Here is the search for an elastic constant C13 of 52 GPa, within 3 GPa, among 13 crystals that contain arsenic. Each candidate was calculated in turn with PET-OMAD-S in UPET.

For each candidate, the volume per atom is known from previous calculations:

| candidate | structure | volume per atom (Å³) |
|---|---|---|
| Al2Ga5Sb3As4 | R3m | 25.262 |
| KSr2AsI2 | P-6m2 | 36.734 |
| Ga3InAsP3 | P3m1 | 22.058 |
| Ga4AsP3 | I-42m | 20.712 |
| TaSiAs | P4/nmm | 15.841 |
| MgReAs2 | R3m | 23.281 |
| Ga2BSbAs2 | I-4m2 | 20.998 |
| Zn4HgAs3 | P4/mmm | 19.648 |
| AlGa2As3 | I-4m2 | 22.797 |
| GaMoAs | I4mm | 14.918 |
| In7SbAs6 | I-4m2 | 29.121 |
| Al4AsPN2 | P-42m | 15.233 |
| K2Be2AsP | P-6m2 | 21.234 |

Among crystals that contain arsenic, a larger volume per atom has mostly gone with a lower elastic constant C13 in earlier results. That steered which candidate I picked next.

1. First up was K2Be2AsP, with a result of 9 GPa.
2. With the result too low, GaMoAs came next because of its smaller volume per atom (14.918 Å³). It gave 70 GPa.
3. Going by a straight line through the last two results, a volume per atom of about 16.782 Å³ should hit the target. That made TaSiAs, with 15.841 Å³, the next choice, and it gave 105 GPa.
4. The result for TaSiAs moved away from the target, against the rule of thumb, so the volume per atom is clearly not all that counts. With the result too high, Ga2BSbAs2 came next because of its larger volume per atom (20.998 Å³). It gave 52 GPa.

Since this is within the tolerance, this crystal is the answer, found after four runs.